Target: mean nearest-neighbour distance of GaAs (zinc blende) equal to 2.479 Å, within 0.010 Å. The share of Ga replaced by Al needed is found from GFN1-xTB calculations in tblite. Calculations can be carried out at 0, 25, 50 and 75 % and at no other settings.

A first run at 50 % gives 2.439 Å.
Below target. To learn the direction, 75 % is tried next: 2.427 Å.
Moving the other way, to 25 %, a value of 2.452 Å is obtained.
Not far enough yet. The next run is at 0 %: 2.503 Å.
The results for the neighbouring settings 0 % and 25 % enclose the target of 2.479 Å, but neither lies within the tolerance, so no suitable setting was found. The nearer of the two is 0 %, which gave 2.503 Å. Interpolating linearly, the target is reached at about 12 %.